The maximum zone-centre phonon frequency without LO shift of crystals of space group P-6m2: a screening study

The search covers 8 crystals of space group P-6m2, with a target maximum zone-centre phonon frequency without LO shift of 210 cm⁻¹ and a tolerance of 20 cm⁻¹. The maximum zone-centre phonon frequency without LO shift of one candidate at a time is calculated with LDA in CP2K.

For every candidate, the mean atomic mass is known in advance, as listed here.

```json
[
  {"candidate": "LaAlGa", "mean atomic mass (u)": 78.5},
  {"candidate": "GaBP2", "mean atomic mass (u)": 35.6},
  {"candidate": "Y2ScAlO6", "mean atomic mass (u)": 34.6},
  {"candidate": "GaInTe2", "mean atomic mass (u)": 109.9},
  {"candidate": "InS", "mean atomic mass (u)": 73.4},
  {"candidate": "In4Ag", "mean atomic mass (u)": 113.4},
  {"candidate": "Ca2PBr", "mean atomic mass (u)": 47.8},
  {"candidate": "CrMoSe4", "mean atomic mass (u)": 77.3}
]
```

As a guide, earlier data on crystals of space group P-6m2 show that the maximum zone-centre phonon frequency without LO shift is mostly lower for those whose mean atomic mass is higher.

1. For In4Ag, the first candidate, the maximum zone-centre phonon frequency without LO shift comes out as 157 cm⁻¹.
2. With the result too low, the search turns to a lower mean atomic mass. LaAlGa, with 78.5 u, gives 333 cm⁻¹.
3. The linear estimate from the last two results is a mean atomic mass of about 102.9 u. GaInTe2, with 109.9 u, is the nearest remaining candidate. Its result is 280 cm⁻¹.

The search ends without a match. From the results so far and the rule that guided the search, the wanted crystal should have a mean atomic mass between 109.9 u and 113.4 u, but none of the untried candidates lies in that interval. The closest result was that of In4Ag, at 157 cm⁻¹.